This entry documents a search for the biaxial strain in the (0001) plane at which Cd2AsCl (R3m) attains a volume per atom of 28.243 Å³ (tolerance 0.070 Å³), using PBEsol in VASP 6.6.1. Calculations are available only at the following settings: -2.4, -1.2, 0, +1.2 and +2.4 %.

The run at −1.2 %, the first of the series, gives 28.429 Å³. As stretching a crystal usually gives it more volume, and the value obtained so far was too high, the search continued with −2.4 %. The result was 28.091 Å³. Between the adjacent settings −2.4 % and −1.2 % the result passes 28.243 Å³, but neither setting gives a value within the tolerance. The best available is −2.4 %, which gives 28.091 Å³. Interpolating linearly between the two suggests that the target would be reached near −1.9 %.